Here the task is to pick, out of 9 crystals that contain nitrogen, one whose mean nearest-neighbour distance is 2.146 Å, within 0.020 Å. Each candidate is run separately with RPBE in SIESTA.

Each candidate's mean atomic mass is already available and listed here.

```json
[
  {"candidate": "LuN", "structure": "rock salt", "mean atomic mass (u)": 94.49},
  {"candidate": "Si3N4", "structure": "Fd-3m", "mean atomic mass (u)": 20.04},
  {"candidate": "Li2PbSbN", "structure": "P4/mmm", "mean atomic mass (u)": 71.37},
  {"candidate": "NbN", "structure": "zinc blende", "mean atomic mass (u)": 53.46},
  {"candidate": "VMoN2", "structure": "Imm2", "mean atomic mass (u)": 43.73},
  {"candidate": "Si3N4", "structure": "P6_3/m", "mean atomic mass (u)": 20.04},
  {"candidate": "Al2PN", "structure": "P3m1", "mean atomic mass (u)": 24.74},
  {"candidate": "HfTi2N3", "structure": "C2/m", "mean atomic mass (u)": 52.71},
  {"candidate": "Al2PN", "structure": "P-4m2", "mean atomic mass (u)": 24.74}
]
```

Earlier results for crystals that contain nitrogen show that those with a higher mean atomic mass mostly have a larger mean nearest-neighbour distance, which helps guide the choice.

For LuN, the first candidate, the calculation gives 2.405 Å. Too high. Moving to a lower mean atomic mass, the next candidate is Li2PbSbN at 71.37 u, giving 2.454 Å. Here Li2PbSbN breaks the rule of thumb, moving away from the target, so more than mean atomic mass matters. Since the result is above the target, I picked VMoN2, with a lower mean atomic mass of 43.73 u, and got 2.136 Å. With that, the search is over, since this crystal meets the target within tolerance.